The task is to find the biaxial strain in the (0001) plane at which the mean nearest-neighbour distance of Li4PCl (R-3m) reaches 2.4425 Å, to within 0.0020 Å. Calculations with vdW-DF-cx in SIESTA are used to answer it. Only the settings -4.5, -3, -1.5 and 0 % are available for calculation.

At -4.5 % the result is 2.4287 Å. The value so far is too low. Since stretching a crystal usually moves its atoms apart, the next setting is -3 %, on the side this indicates. It gives 2.4422 Å. This meets the target of 2.4425 Å within tolerance. The search is complete after two runs.